Our task is to find the strain along [0001] under uniaxial stress at which RuBiO3 (R3c) has a density of 9.958 g/cm³, within 0.010 g/cm³. We shall do this by running PBEsol calculations in VASP 6.6.1. We are limited to a fixed set of settings here, namely -1.2, 0, +1.2 and +2.4 %, so no other values can be chosen.

The first run, at 0 %, gives 10.089 g/cm³. With the value currently too high, we can use the fact that stretching a crystal usually lowers its density. This points us to +1.2 %, which gives 10.024 g/cm³. A linear estimate from the last two runs points to about +2.4 %. The nearest setting we can use is +2.4 %, and it gives 9.961 g/cm³. This lies within the tolerance, so the search is finished after three runs.